A search over biaxial strain in the (001) plane for a target density in Ta2Ru9W (P4/mmm)

At which biaxial strain in the (001) plane does Ta2Ru9W (P4/mmm) reach a density of 14.068 g/cm³, within 0.010 g/cm³? We determine this by PBEsol calculations with VASP. No settings other than -1, -0.5, 0, +0.5 and +1 % can be used for a run.

The first run, at 0 %, gives 14.198 g/cm³.

Known from physics: stretching a crystal usually lowers its density. With the current value too high, the search moves to +0.5 % and obtains 14.129 g/cm³.

The last two runs, joined by a straight line, point to roughly +0.94 %. At +1 %, the nearest setting available, the result is 14.065 g/cm³.

This lies within the tolerance around the target of 14.068 g/cm³, so the search ends after three runs.